## Target lattice parameter a across crystals with the cubic perovskite structure

Which of 9 crystals with the cubic perovskite structure has a lattice parameter a of 4.1699 Å, within 0.0200 Å? The lattice parameter a is calculated with PET-OMAD-S+D3(BJ) in UPET 0.3.1, one candidate at a time.

The table lists the known mean atomic mass of each candidate.

```
candidate  mean atomic mass (u)
CsCdF3                    60.46
SrTiO3                    36.70
KTaO3                     53.61
BaZrO3                    55.31
SrZrO3                    45.37
CaTiO3                    27.19
CsCdCl3                   70.33
SrHfO3                    62.82
BaSnO3                    60.81
```

Among crystals with the cubic perovskite structure, earlier results link a higher mean atomic mass to a larger lattice parameter a in most cases. The search uses this.

1. The first candidate is CsCdCl3, with a lattice parameter a of 5.1463 Å.
2. Too high, so the search moves to a lower mean atomic mass and takes SrTiO3 (36.70 u), which yields 3.8631 Å.
3. By a linear estimate from the last two results, the target lies near a mean atomic mass of 44.74 u. The closest candidate left is SrZrO3 (45.37 u), which yields 4.1034 Å.
4. Below the target. Next is BaZrO3, whose mean atomic mass is higher at 55.31 u, giving 4.1567 Å.

That matches the target of 4.1699 Å, so this is the crystal sought. The search ends after four runs.